## Finding the right pressure for a chosen maximum zone-centre phonon frequency without LO shift in SiGe (P3m1)

At which pressure does the maximum zone-centre phonon frequency without LO shift of SiGe (P3m1) reach 495.1 cm⁻¹, within 1.0 cm⁻¹? Calculations with PBEsol in GPAW 26.7.0 can answer this. Runs were possible at a fixed set of settings only. These were 0, 1, 2 and 3 GPa.

We start at 0 GPa. The result is 475.3 cm⁻¹.

The search began at an extreme setting. The result came out too low. Only settings on one side can raise it, so 1 GPa is next. The new value is 482.0 cm⁻¹.

A straight line through the last two runs hits the target at about 3.0 GPa. The nearest available setting is 3 GPa. It gives 494.7 cm⁻¹.

The target is reached, and the search ends after three runs.

Below is a list of every run, from first to last.

```
pressure (GPa)  max. phonon at Γ, no LO shift (cm⁻¹)
0                                              475.3
1                                              482.0
3                                              494.7
```